The question considered here is which of 10 crystals that contain germanium has a minimum direct gap of 2.365 eV, within 0.100 eV. The minimum direct gap is calculated for one candidate at a time with GFN1-xTB in tblite. Earlier calculations provide the volume per atom for every candidate. These values are given in the following table.

```
candidate         volume per atom (Å³)
SiGe7Sn2C10 (C2)                 12.43
SiGe (Pmc2_1)                    23.10
Si9Ge5 (R3m)                     22.75
Si5GeN8 (Pm)                     11.56
Ge3C5 (P-43m)                    10.36
Si3Ge4Sn (P-4m2)                 24.18
GeC (R-3m)                       12.92
GeC (R3m)                        12.42
Si7Ge8Sn (Cm)                    23.62
SiGe2 (C2/m)                     23.53
```

Earlier results for crystals that contain germanium show that those with a larger volume per atom mostly have a smaller minimum direct gap. This guides the choice of candidates.

Starting with GeC (R-3m), one obtains a minimum direct gap of 1.329 eV.

The value lies below the target. The search therefore turns to Ge3C5, whose volume per atom of 10.36 Å³ is smaller, and obtains 2.457 eV.

The search thus ends with this crystal, whose value matches the target of 2.365 eV within the tolerance.